Runs with r2SCAN+D3(BJ) in GPAW are used to find the biaxial strain in the (0001) plane at which AlAg (WC type) has a density of 6.87 g/cm³, to within 0.01 g/cm³. Calculations are available only at the following settings: 0, +0.8, +1.6 and +2.4 %.

Starting at +2.4 %, the result is 6.73 g/cm³. The next run uses +1.6 % and gives 6.80 g/cm³. This choice follows from the value so far being too low, since stretching a crystal usually lowers its density.

On a straight line through the two latest runs, the target falls at about +0.80 %. At +0.8 %, the nearest setting, the value is 6.87 g/cm³. This meets the target: at +0.8 % the value is 6.87 g/cm³.

All of the runs mentioned so far are collected below, in the sequence in which they were made.

| strain (%) | density (g/cm³) |
|---|---|
| 2.4 | 6.73 |
| 1.6 | 6.80 |
| 0.8 | 6.87 |